## Finding the strain along [110] under uniaxial stress that gives ScInN2 (P4/mmm) a wanted volume per atom

We want the volume per atom of ScInN2 (P4/mmm) to come to 12.54 Å³, within 0.01 Å³, by changing the strain along [110] under uniaxial stress. Calculations with PET-OMat-S in UPET show when it does. Only the settings 0, +1.2, +2.4 and +3.6 % are available for runs.

The search begins at 0 %, which gives 12.33 Å³. The value is too low. Since stretching a crystal usually gives it more volume, the next setting to try is +1.2 %, which gives 12.39 Å³. A straight line through the last two runs reaches the target at about +4.2 %. The nearest available setting is +3.6 %, which gives 12.54 Å³. That is close enough to the target of 12.54 Å³, and we are done after three runs.